At which strain along [110] under uniaxial stress does VPt3 (I4/mmm) reach a density of 17.755 g/cm³, to within 0.010 g/cm³? This is settled by PET-OMat-S calculations run in UPET. Of all possible settings, only -3, -2, -1 and 0 % can be used in a run.

Run 1, at -2 %, comes out at 17.828 g/cm³. Current result is too high, and stretching a crystal usually lowers its density. That points to 0 %, which comes out at 17.686 g/cm³.

A straight line through the last two runs reaches the target near -1.0 %. The nearest available setting is -1 %, which gives 17.754 g/cm³. That is within tolerance, so the search stops here.